# Picking out one of the crystals of three elements by its transverse speed of sound

So here's the problem: of 16 crystals of three elements, which one has a transverse speed of sound of 2.21 km/s, to within 0.20 km/s? We'll compute the transverse speed of sound one candidate at a time, with r2SCAN in VASP. So before starting, here is the volume per atom of each candidate, as found in earlier calculations.

| candidate | structure | volume per atom (Å³) |
|---|---|---|
| In6SbAs5 | P3m1 | 29.6 |
| ScGaO3 | R3c | 10.7 |
| K2NiAs2 | Cmcm | 26.4 |
| YAl3N4 | Cmmm | 9.9 |
| Y3ScP4 | Pm-3m | 22.0 |
| AlIn2Bi3 | P3m1 | 36.4 |
| AlInO3 | cubic perovskite | 9.9 |
| Hg4TeSe3 | P3m1 | 31.2 |
| Mg4GeSn | P4/mmm | 23.6 |
| Si2GeC3 | P6_3mc | 10.8 |
| RuSbAs | Pmn2_1 | 19.1 |
| GaInP2 | P3m1 | 22.9 |
| Al2InBi3 | P3m1 | 34.6 |
| Sc3AlGe | Pm-3m | 25.1 |
| Sn2SbBr | P-6m2 | 32.1 |
| BaMg2Bi2 | P-3m1 | 34.2 |

For crystals of three elements, the volume per atom and the transverse speed of sound have mostly moved in opposite directions in earlier results: a larger volume per atom, a lower transverse speed of sound. That tells us where to look next.

1. We start with Y3ScP4, and its transverse speed of sound comes out at 3.97 km/s.
2. The result is above the target, so we pick a crystal with a larger volume per atom, namely Sn2SbBr at 32.1 Å³, and get 1.61 km/s.
3. Fitting a straight line through the last two results gives a volume per atom near 29.5 Å³. We pick In6SbAs5, at 29.6 Å³, the nearest one left, and get 2.19 km/s.

That is within the tolerance, so this crystal is the one we were looking for, found after three runs.